Calculations with revPBE in GPAW 26.7.0 are used to search 16 crystals that contain iron. The target is a net spin moment per atom of 0.874 μB, with a tolerance of 0.070 μB. One candidate is calculated at a time. Before these calculations, all structures were relaxed with PBE.

The table below gives the density of states near the Fermi level of each candidate, taken from earlier calculations.

| candidate | structure | DOS within 0.2 eV of the Fermi level (states/eV per atom) |
|---|---|---|
| FeCoB2 | Amm2 | 0.6 |
| MnFeNi2 | P4/mmm | 0.8 |
| Fe6PtGe | P4/mmm | 0.8 |
| Fe2CoSi | P4/mmm | 0.8 |
| MnFe3B4 | Pm | 0.6 |
| Fe6SnAs | P-6m2 | 0.6 |
| FeRh2Sb | I4/mmm | 0.7 |
| Fe2CoPd | P-6m2 | 1.2 |
| FeCo2Pd | P4mm | 0.8 |
| Fe3Pd | Cu3Au type | 1.2 |
| Ba2ZrFeO6 | Fm-3m | 0.3 |
| GaFe2Co | P4/mmm | 0.7 |
| AlFe2Co | P4/mmm | 0.8 |
| InFe2Co | P4/mmm | 0.8 |
| Sr2HfFeO6 | Fm-3m | 0.4 |
| BiFeO3 | R3c | 0.6 |

The choice is guided by a trend. For crystals that contain iron, those with a higher density of states near the Fermi level mostly show a larger net spin moment per atom.

A first calculation, for Fe6PtGe, gives a net spin moment per atom of 1.835 μB. Too high. We move to a lower density of states near the Fermi level and select Sr2HfFeO6, with 0.4 states/eV per atom. There the value is 0.200 μB. The result lies below the target. We therefore turn to a crystal with a higher density of states near the Fermi level: FeCoB2, at 0.6 states/eV per atom. Its value is 0.213 μB. Too low. We move to a higher density of states near the Fermi level and select FeRh2Sb, with 0.7 states/eV per atom. There the value is 0.849 μB. This is the crystal we were looking for.